The task is to find the strain along [010] under uniaxial stress at which Sc4AlInN6 (C2/m) has a minimum direct gap of 1.616 eV. A deviation of 0.005 eV is allowed. Each run is a calculation with PBE, done in CP2K. Structure relaxation was done earlier, with PBEsol. Only the following settings can be computed: -1, -0.5, 0, +0.5 and +1 %.

At 0 %, the first calculation gives 1.670 eV. We are too high, but one run cannot show the way. The next run is at +1 %. It gives 1.619 eV. This meets the target of 1.616 eV within the tolerance. The search took two runs.